The question is at which pressure the elastic constant C13 of MgH2O2 (P-3m1) reaches 13.49 GPa, within 1.00 GPa. I answer it with PBE+D3(BJ) calculations in Quantum ESPRESSO 7.5. For this check, calculations are possible at 0, 1.5, 3 and 6 GPa only, and I cannot add intermediate settings.

A first calculation at 3 GPa yields 26.78 GPa.

The value is above the target. With only one point I cannot tell which way to move, so I ran a second calculation at 0 GPa, which gives 14.09 GPa. This value is acceptable, and I stopped the search.